### Selecting from films with (11-20) faces that contain copper by work function

The question is which of 10 films with (11-20) faces that contain copper has a work function of 4.599 eV, within 0.040 eV. The work function is calculated for one candidate at a time with PBE in GPAW.

For each candidate, the mean nearest-neighbour distance is already known from earlier calculations:

| candidate | crystal structure | film | mean nearest-neighbour distance (Å) |
|---|---|---|---|
| NaCr2CuSe4(11-20) | – | 8 Å, Cu at the surface | 2.42 |
| CrCuS2(11-20) | R3m | 3.5 Å | 2.25 |
| FeCuSe2(11-20) | P3m1 | 5.9 Å | 2.34 |
| AlCu(11-20) | R-3m | 5.6 Å | 2.50 |
| Ga3CoCu(11-20) | P3m1 | 8.2 Å | 2.43 |
| AlCuTe2(11-20) | R-3m | 6.0 Å | 2.73 |
| InCuAuSb(11-20) | P3m1 | 4.3 Å | 2.64 |
| CuSi2P3(11-20) | P3m1 | 7.5 Å | 2.24 |
| Ti2AlCu3(11-20) | – | 8 Å, Al at the surface | 2.50 |
| BaGaCu2(11-20) | R-3m | 4.3 Å | 2.68 |

In earlier results for films with (11-20) faces that contain copper, the work function is mostly smaller where the mean nearest-neighbour distance is larger. This is used to choose the next candidate. Starting with CuSi2P3(11-20), the calculation gives 4.856 eV. This is too high, so a crystal with a larger mean nearest-neighbour distance is next: FeCuSe2(11-20), with 2.34 Å. It gives 5.305 eV. The result for FeCuSe2(11-20) moved away from the target, against the rule of thumb, so the mean nearest-neighbour distance is not all that counts. The search continues. With the result too high, AlCu(11-20) is chosen for its larger mean nearest-neighbour distance of 2.50 Å. It yields 4.006 eV. Drawing a straight line through the two latest results gives a mean nearest-neighbour distance of about 2.43 Å. Among the remaining crystals, Ga3CoCu(11-20) (2.43 Å) is nearest, with a result of 4.573 eV. With this result, the crystal sought has been found.